### Matching a required bulk modulus within crystals that contain sodium

The question is which of these 10 crystals that contain sodium has a bulk modulus of 25 GPa, within 5 GPa. The bulk modulus is calculated with PBEsol in VASP, one candidate at a time.

Earlier calculations give the formation energy for every candidate, listed below.

| candidate | structure | formation energy (eV/atom) |
|---|---|---|
| NaAgCl2 | P4/mmm | −1.129 |
| KNa2Bi | Heusler | −0.402 |
| Na2MgF4 | I4/mmm | −3.057 |
| NaMgF3 | cubic perovskite | −3.219 |
| Na2TaNbO6 | Fm-3m | −2.648 |
| Na2Cd3S4 | P-43m | −0.704 |
| NaIrS2 | P-3m1 | −0.740 |
| NaTaO3 | P4/mbm | −2.723 |
| NaPN2 | I-42d | −0.783 |
| NaPb | CsCl type | −0.122 |

In earlier results for crystals that contain sodium, the formation energy and the bulk modulus mostly move in opposite directions. A higher formation energy therefore points to a lower bulk modulus, and that guides the choice.

I started with NaIrS2 and got a bulk modulus of 78 GPa. The last result lies above the target. Going to a higher formation energy, the choice is NaPb with −0.122 eV/atom, giving 27 GPa. That is within the tolerance, so this crystal is the one being looked for.